**The biaxial strain in the (0001) plane at which ZrHf5N6 (P-6m2) reaches a given volume per atom**

The question here is what biaxial strain in the (0001) plane brings the volume per atom of ZrHf5N6 (P-6m2) to 11.32 Å³, within 0.04 Å³. Runs with PET-MAD-S 1.6 in UPET 0.3.1 are used to find it. Within this data set, results can only be looked up at -3, -2, -1 and 0 %.

The first run, at 0 %, gives 11.60 Å³. We know that stretching a crystal usually gives it more volume. With the value so far too high, the next run is placed at -1 %. It gives 11.40 Å³. The result came closer to the target but did not reach it, so the search continues to -2 %. There the result is 11.22 Å³. The search stops here without a setting that fits. The neighbouring settings -2 % and -1 % give results on both sides of 11.32 Å³, but both are outside the tolerance. The closer of the two is -1 %, with 11.40 Å³. A straight line between them suggests about -1.4 % as the point where the target would be met.